**Screening films with (11-20) faces that contain sulfur for a target minimum direct gap**

Among 11 films with (11-20) faces that contain sulfur, we want one with a minimum direct gap of 1.415 eV, accepting a deviation of up to 0.060 eV. The candidates are run one by one with PBEsol in the unnamed plane-wave code. Earlier calculations already give the mean nearest-neighbour distance for every candidate. These values are collected here.

```
candidate,crystal structure,film,mean nearest-neighbour distance (Å)
GeSnSeS(11-20),R3m,8.0 Å,2.52
GaInS3(11-20),R3c,6.4 Å,2.32
Zn2Cd3Te3S2(11-20),R3m,4.3 Å,2.48
ZnS(11-20),P6_3mc,5.7 Å,2.26
Zn4TeSe2S(11-20),P3m1,8.0 Å,2.37
Zn2Cd3Se2S3(11-20),R3m,4.0 Å,2.36
Pb5TeSeS3(11-20),R3m,4.3 Å,2.75
Pb3TeSeS(11-20),P3m1,10.9 Å,2.81
Cd4TeS3(11-20),R-3m,7.8 Å,2.57
ScInS2(11-20),P6_3/mmc,5.5 Å,2.56
MgZn4SeS4(11-20),R3m,5.8 Å,2.29
```

A useful guide comes from earlier results for films with (11-20) faces that contain sulfur: where the mean nearest-neighbour distance is larger, the minimum direct gap is mostly smaller.

Our first calculation was for Zn2Cd3Te3S2(11-20). Its minimum direct gap is 2.212 eV. Too high. We therefore moved to a larger mean nearest-neighbour distance and took Cd4TeS3(11-20), with 2.57 Å. It yields 0.211 eV. Drawing a straight line through the last two results, we expect the target at a mean nearest-neighbour distance of roughly 2.52 Å. GeSnSeS(11-20), with 2.52 Å, is the nearest remaining candidate and gives 0.825 eV. The search has ended without a match. Taken together, the results so far and the rule that guided the search place the wanted crystal at mean nearest-neighbour distance between 2.48 Å and 2.52 Å, but none of the untried candidates falls in that range. The nearest result came from GeSnSeS(11-20), at 0.825 eV.